Finding the pressure that gives CO2 (Cmce) a chosen density

The aim is to find the pressure at which the density of CO2 (Cmce) reaches 1.738 g/cm³, within 0.010 g/cm³. Calculations with optB86b-vdW in VASP answer this. Runs could be carried out at 0, 0.5, 1 and 2 GPa and at no other setting.

The search begins at 2 GPa, which gives 1.976 g/cm³.
The value obtained so far was too high. It is known that pressure raises the density. The next run therefore used 0.5 GPa, on the side this points to. It gave 1.809 g/cm³.
The last two runs suggest, by a linear estimate, a setting of about -0.14 GPa. The closest available one is 0 GPa. It gives 1.732 g/cm³.
The result meets the target of 1.738 g/cm³ within the tolerance. No further run is needed, and the search ends after three runs.